# Screening films that contain germanium for a chosen value of ionisation energy

The question is which of 10 films that contain germanium has an ionisation energy of 7.4 eV to within 0.2 eV. The ionisation energy is obtained candidate by candidate from HSE06@PBE calculations in GPAW. The crystal structures had been relaxed beforehand with a different method, PBEsol. The following table gives the band gap of every candidate, as found in earlier calculations.

```json
[
  {"candidate": "GeO2(100)", "crystal structure": "P4_2/mnm", "film": "4.4 Å", "band gap (eV)": 4.2},
  {"candidate": "Ge5Te4S(010)", "crystal structure": "Cm", "film": "4.1 Å", "band gap (eV)": 0.9},
  {"candidate": "Si3GeC2(110)", "crystal structure": "C222_1", "film": "9.1 Å", "band gap (eV)": 1.0},
  {"candidate": "Si2Ge3Sn(010)", "crystal structure": "Imm2", "film": "6.1 Å, H-capped", "band gap (eV)": 1.6},
  {"candidate": "Ge3TeSeS(010)", "crystal structure": "Cm", "film": "7.9 Å", "band gap (eV)": 1.2},
  {"candidate": "GeSe(11-20)", "crystal structure": "R3m", "film": "21.5 Å", "band gap (eV)": 0.7},
  {"candidate": "InAgGe2O6(11-20)", "crystal structure": "R-3", "film": "7.8 Å", "band gap (eV)": 2.5},
  {"candidate": "HfGeO4(100)", "crystal structure": "Cmmm", "film": "13.1 Å", "band gap (eV)": 2.9},
  {"candidate": "Si2GeN4(010)", "crystal structure": "P2_1/m", "film": "6.0 Å", "band gap (eV)": 3.0},
  {"candidate": "GeS2(110)", "crystal structure": "I-42d", "film": "11.8 Å", "band gap (eV)": 3.2}
]
```

Among films that contain germanium, a larger band gap has mostly gone together with a higher ionisation energy in earlier results. This trend, which we apply only within films that contain germanium, guides our choice.

1. For the first candidate, Si2Ge3Sn(010), the calculation gives 4.6 eV.
2. That is too low, so the next candidate should have a larger band gap: GeS2(110), with 3.2 eV, which gives 7.4 eV.

This crystal satisfies the target of 7.4 eV, which ends the search.